## RbZnF3 (cubic perovskite): solving for the biaxial strain in the (110) plane that yields a given band gap

Goal of this workflow: a band gap of 6.32 eV (within 0.01 eV) for RbZnF3 (cubic perovskite), reached by adjusting the biaxial strain in the (110) plane. Each run is an HSE06@PBE calculation in GPAW 26.7.0. The structures used here were relaxed beforehand with PBEsol. You can choose from -1, 0, +1 and +2 %. Other settings cannot be run.

At +1 %, the first calculation comes out at 6.25 eV. We are below the target, but one run does not give us a slope. At -1 %, the next run gives 6.35 eV.

From the last two runs, a linear estimate lands at about -0.4 %. The closest setting we have is 0 %. There the value is 6.32 eV. This meets the target within the tolerance. The search took three runs in total.